This page follows a search among 8 nitrogen-doped crystals for a maximum gap near the Fermi level of 4.830 eV, within 0.100 eV. Each candidate gets its own r2SCAN+D4 calculation in the unnamed code.

The table below lists the change in volume per atom of each candidate from earlier calculations.

```
candidate,crystal structure,defect,change in volume (%)
MgZn3O4,P3m1,"N-doped, cell of 32 atoms",0.2
MgO,rock salt,"N-doped, cell of 32 atoms",1.0
CdHClO,P6_3mc,"N-doped, cell of 32 atoms",0.4
Si2CO6,C2,"N-doped, cell of 54 atoms",1.3
ZnSe2O5,Pbcn,"N-doped, cell of 32 atoms",0.2
Mg2SiO4,P-3m1,"N-doped, cell of 42 atoms",0.7
CaC2,C2/m,"N-doped, cell of 24 atoms",-1.5
Al4SbAs2P,P-42m,"N-doped, cell of 64 atoms",-2.0
```

We choose candidates using a trend from earlier results for nitrogen-doped crystals: where the change in volume per atom is larger, the maximum gap near the Fermi level is mostly larger. Our first calculation, for N-doped Mg2SiO4, yields 4.641 eV. The value falls short, and N-doped MgO (change in volume per atom 1.0 %, which is larger) comes next, giving 4.843 eV. This is the crystal we look for, and no further candidates are needed.